The question is which of 13 crystals of space group R-3m reaches a Debye temperature of 178 K to within 20 K. Candidates are calculated one after another with PET-OMat-S in UPET. For each candidate, the volume per atom is already available from previous calculations, as follows.

| candidate | volume per atom (Å³) |
|---|---|
| CoNiTe2 | 18.5 |
| ZrNb6N7 | 11.2 |
| Ta2Re3 | 16.2 |
| In2SeN | 18.7 |
| Sc2CN | 12.2 |
| Zn2Cr3AlS8 | 18.1 |
| Ta4MoC5 | 11.1 |
| IrRuSi4 | 15.5 |
| NiCu2Ag | 13.1 |
| Na4HgAs2 | 29.0 |
| LiYS2 | 20.4 |
| VMoC2 | 9.7 |
| CoPdSe2 | 18.6 |

For crystals of space group R-3m, previous results show that the Debye temperature is mostly lower where the volume per atom is larger. The next candidate is chosen with this in mind. The calculation of CoPdSe2, as first candidate, yields 242 K. This is too high, so a crystal with a larger volume per atom is taken next: LiYS2, with 20.4 Å³. It gives 351 K. The result for LiYS2 moved away from the target, contrary to the working rule, so the volume per atom is not all that counts. The search continues. Since the value lies above the target, Na4HgAs2 is chosen for its larger volume per atom of 29.0 Å³. Its result is 192 K. The result matches the target of 178 K, so this crystal is the one looked for, found after three runs.